The aim is to find, among 11 crystals of space group P-6m2, one with a minimum direct gap of 1.90 eV, within 0.05 eV. Candidates are calculated one by one with vdW-DF-cx in SIESTA. Candidates and their volume per atom, from prior calculations:

```
candidate  volume per atom (Å³)
CsCdHCO3                   15.5
ZnSnS2                     26.8
KCdHCO3                    13.2
GeSiC2                     15.0
WMoTe4                     25.1
Sc3GaN4                    12.8
Al2CuAgO4                  10.7
WMoSe4                     20.7
KCaCO3F                    14.3
RbCdHCO3                   14.2
SiGe                       21.9
```

The choice follows a trend seen in earlier results for crystals of space group P-6m2: where the volume per atom is larger, the minimum direct gap is mostly smaller.

For CsCdHCO3, the first candidate, the minimum direct gap comes out as 0.84 eV.

To bring the value up, Al2CuAgO4 is taken next, with a smaller volume per atom of 10.7 Å³. It gives 1.93 eV.

It matches the target of 1.90 eV. Search complete after two runs.